Searching crystals that contain indium for a target band gap

This record follows a search through 11 crystals that contain indium for a band gap of 1.06 eV, within 0.10 eV. Each candidate is calculated in turn with HSE06, using VASP. The atomic positions and cell shapes were taken from a prior relaxation with LDA. Before the search, we already know the mean atomic mass of each candidate, as listed below.

```
candidate	structure	mean atomic mass (u)
In2CS	R3m	68.4
GaInAsP	R3m	72.6
Sc2InN3	P-3m1	41.1
AlGa2InS6	R3	47.4
AlGa2InO6	R3	37.7
InAgAsI	R3m	106.1
Sc5InN6	P-3m1	35.3
InTlSe2	I4/mcm	119.3
InAlN2	R-3m	42.5
YSc6InN8	Pm	36.6
AlInO3	R3c	38.0
```

Among crystals that contain indium, a higher mean atomic mass has mostly gone with a smaller band gap in earlier results. We use this to pick the next candidate.

The first candidate is AlInO3, whose band gap comes out at 4.28 eV. Since the result exceeds the target, the next choice is InAgAsI, whose mean atomic mass of 106.1 u is higher. It yields 1.06 eV. That matches the target of 1.06 eV, so this crystal is the one sought.